## AlInO3 (R32): setting the minimum direct gap by biaxial strain in the (10-10) plane

This brief seeks the biaxial strain in the (10-10) plane that brings the minimum direct gap of AlInO3 (R32) to 2.730 eV within 0.005 eV, using PBE in GPAW 26.7.0. The choice of setting is confined to -3.6, -2.4, -1.2 and 0 %.

Starting at 0 % gives 2.639 eV. Because the opening run sat at an extreme of the range and fell short, the search can move in one direction only. −1.2 % is next and yields 2.699 eV.

The direction is right, the step too small. A run further on, at −2.4 %, yields 2.733 eV. That is close enough to 2.730 eV, and the search finishes here.

The complete set of runs, listed in the order performed, is as follows.

\begin{tabular}{lr}
\hline
strain (\%) & minimum direct gap (eV) \\
\hline
0 & 2.639 \\
-1.2 & 2.699 \\
-2.4 & 2.733 \\
\hline
\end{tabular}